### Searching among crystals that contain tungsten for a given Fermi velocity

We are given 9 crystals that contain tungsten and wish to find one whose Fermi velocity lies within 0.20 ×10⁵ m/s of 3.54 ×10⁵ m/s. The Fermi velocity is computed for a single candidate at a time, with RPBE in SIESTA.

From earlier calculations, the volume per atom of each candidate is already known, as listed below.

| candidate | volume per atom (Å³) |
|---|---|
| ZrW (Cmmm) | 18.9 |
| TiWN (P3m1) | 12.5 |
| TiCuRuW (P4mm) | 14.8 |
| TiCuIrW (P4mm) | 14.9 |
| TiWC (P3m1) | 12.8 |
| WSi2 (P4/mmm) | 16.4 |
| TaRhW2 (P4/mmm) | 16.5 |
| WMo (R-3m) | 16.6 |
| TaWMo2 (P2/m) | 16.7 |

Earlier results for crystals that contain tungsten show that those with a larger volume per atom mostly have a higher Fermi velocity. We use this to guide the choice. Starting with TiCuIrW, the calculation gives 2.16 ×10⁵ m/s. That is too low, so we turn to a crystal with a larger volume per atom: TaRhW2, whose volume per atom is 16.5 Å³. It gives 3.86 ×10⁵ m/s. The straight line through the last pair of results reaches the target at a volume per atom of about 16.2 Å³. We therefore take WSi2, whose volume per atom is 16.4 Å³, and find 3.56 ×10⁵ m/s. This crystal is therefore the one we wanted, found after three runs.